For Li3Al2 (R-3m), the share of Al replaced by Zn is sought at which the lattice parameter a comes to 4.3955 Å, with a tolerance of 0.0020 Å. Each run uses PET-OMAD-S as implemented in UPET 0.3.1. The available runs are restricted to the settings 0, 7.14, 12.5 and 25 %.

At 7.14 %, the first run yields 4.4233 Å. This is above the target, and a single run does not show in which direction to move. A second run is therefore made at 12.5 %. It gives 4.4157 Å. The last two results, joined by a straight line, reach the target at roughly 26.7 %. At 25 %, the nearest available setting, the result is 4.3968 Å. This lies within the tolerance, and the search is complete after three runs.